Task: find the pressure at which CaS (rock salt) has a density of 2.62 g/cm³ (tolerance 0.01 g/cm³). Calculations are run with PBE in Quantum ESPRESSO 7.5. Only the settings 0, 1, 2, 3 and 4 GPa are available for calculation.

The first run is made at 0 GPa. Result: 2.57 g/cm³. Because pressure raises the density, and the value obtained so far is too low, the search was moved to 2 GPa. This run gave 2.66 g/cm³. The linear estimate is about 1.1 GPa. Nearest setting: 1 GPa. Result: 2.62 g/cm³. The value is within the tolerance, and the search was stopped here, after three runs.